This section determines the biaxial strain in the (001) plane at which FeCoB (Ima2) has a volume per atom of 8.39 Å³, to within 0.02 Å³, using PBEsol calculations in VASP 6.6.1. I could run the calculations only at the following settings: -1.5, 0, +1.5 and +3 %.

My first calculation was made at 0 % and gave 8.54 Å³. It is known that stretching a crystal usually gives it more volume. Because the current value was too high, this pointed to -1.5 % as the next setting, and the run there gave 8.40 Å³. This is within the tolerance, so the search ended there after two runs.